Selection of a crystal by longitudinal speed of sound from crystals that contain tin

Among 10 crystals that contain tin, a crystal with a longitudinal speed of sound of 5.5 km/s, within 0.1 km/s, was sought. Candidates were calculated one after another with GFN1-xTB in tblite 0.8.0. Before the search, the mean nearest-neighbour distance of each candidate was known from earlier calculations. The values were these.

```
candidate  structure  mean nearest-neighbour distance (Å)
Si5Sn           P2/m                               2.4275
Si6SnPb          R3m                               2.4832
Si5Sn3          Cmm2                               2.4715
Si5Sn2Pb        Cmm2                               2.4979
Si3Sn            R3m                               2.4370
Ge3Sn5         P-43m                               2.6624
Si4GeSn3          P2                               2.4763
Si5GeSn2          Pm                               2.4300
SiSn4           R-3m                               2.6862
SiGe7Sn2        Imm2                               2.5034
```

For crystals that contain tin, earlier results showed that the longitudinal speed of sound was mostly lower where the mean nearest-neighbour distance was larger. The search made use of this.

The first candidate was Si5Sn3, with a longitudinal speed of sound of 5.0 km/s. Since the value was below the target, the search moved to a smaller mean nearest-neighbour distance with Si5Sn, at 2.4275 Å, which gave 6.5 km/s. A result that high called for a larger mean nearest-neighbour distance. The next candidate, Si3Sn, with a mean nearest-neighbour distance of 2.4370 Å, gave 5.8 km/s. The search ended without a match. From the results so far and the rule that guided the search, the wanted crystal was expected to have a mean nearest-neighbour distance between 2.4370 Å and 2.4715 Å, but none of the untried candidates fell in that range. The closest result was that of Si3Sn, at 5.8 km/s.